## Screening crystals that contain germanium by mean nearest-neighbour distance

Among 15 crystals that contain germanium, we look for one with a mean nearest-neighbour distance of 2.66 Å ± 0.03 Å. Candidates are calculated one by one with PBEsol in GPAW. The mean atomic mass of each candidate is known in advance and given below.

| candidate | structure | mean atomic mass (u) |
|---|---|---|
| Co2NiIrGe4 | Pm | 82.41 |
| CrHg2Ge2 | Imm2 | 119.69 |
| GeSn2C5 | P3m1 | 46.26 |
| CrNiGe | P6_3/mmc | 61.11 |
| TaSiGe | Fdd2 | 93.89 |
| GePb3Te4 | R3m | 150.58 |
| Ge11Sn | Cm | 76.47 |
| GaCu6Ge | Pmm2 | 65.45 |
| Ge3Sn | R3m | 84.15 |
| Zr4GeBi7 | Pm | 158.37 |
| Si7Ge | Amm2 | 33.65 |
| V2Si3Ge | Amm2 | 43.13 |
| Ge5Sn2S7 | C2/m | 58.93 |
| PdSiGe | P4/nmm | 69.05 |
| Si6GeC | Cm | 31.64 |

Among crystals that contain germanium, a higher mean atomic mass has mostly gone with a larger mean nearest-neighbour distance in earlier results, and the search uses this. The search starts with PdSiGe, which yields 2.53 Å. This is too low, so the next candidate has a higher mean atomic mass: Ge3Sn, at 84.15 u. It gives 2.51 Å. The rule of thumb fails for Ge3Sn, whose result is further from the target. Since the mean atomic mass does not tell the whole story, the search continues. Since the value falls short of the target, we pick TaSiGe, with a higher mean atomic mass of 93.89 u. Its result is 2.58 Å. A straight line through the two latest results reaches the target at a mean atomic mass near 105.02 u. CrHg2Ge2 has the closest mean atomic mass of the remaining crystals, 119.69 u, and yields 2.65 Å. This crystal is the match, and the search concludes.